Calculations with PBE (VASP 6.6.1) were used to establish which strain along [0001] under uniaxial stress brings the density of Ba2MnSnO6 (P-3m1) to 5.72 g/cm³, with a tolerance of 0.01 g/cm³. Runs are restricted to -1, -0.5, 0, +0.5 and +1 %.

At 0 %, the initial value is 5.69 g/cm³. It is known that stretching a crystal usually lowers its density. With the current value too low, -0.5 % is chosen next and yields 5.72 g/cm³. With 5.72 g/cm³ at -0.5 %, the target is met after two runs.